## Identifying a crystal with a chosen density among crystals that contain aluminium

We search 15 crystals that contain aluminium for one with a density of 4.10 g/cm³ to within 0.20 g/cm³, computing each candidate in turn with PBE+D3(BJ) in VASP.

Each candidate's mean atomic mass, known in advance, is given in the table.

| candidate | mean atomic mass (u) |
|---|---|
| Al2PBr (R3m) | 41.21 |
| Al4Se3S (Pm) | 47.11 |
| AlAgO2 (P4/mmm) | 41.71 |
| AlB5P2N4 (Cm) | 16.58 |
| AlH3O3 (P2_1/c) | 11.14 |
| Al3SbAs2 (I-4m2) | 58.76 |
| LiAlAuPb (F-43m) | 109.52 |
| AlPd4RuI2 (I4/mmm) | 100.94 |
| AlGa2InSe4 (P3m1) | 74.64 |
| AlB3As2N6 (P3m1) | 24.44 |
| AlGaSbAs (R3m) | 73.35 |
| AlPTe4 (I222) | 94.73 |
| Al2BAs3 (I-4m2) | 48.26 |
| AlB6Sb7 (Fmm2) | 67.44 |
| AlB2As3 (P-3m1) | 45.56 |

Prior data on crystals that contain aluminium link a higher mean atomic mass with a higher density in most cases. This relation directs the search.

1. The first candidate is Al4Se3S, with a density of 3.29 g/cm³.
2. The result falls short of the target. We turn to Al3SbAs2, whose mean atomic mass is higher at 58.76 u, and obtain 3.94 g/cm³.

After two runs, this crystal is identified as the one sought.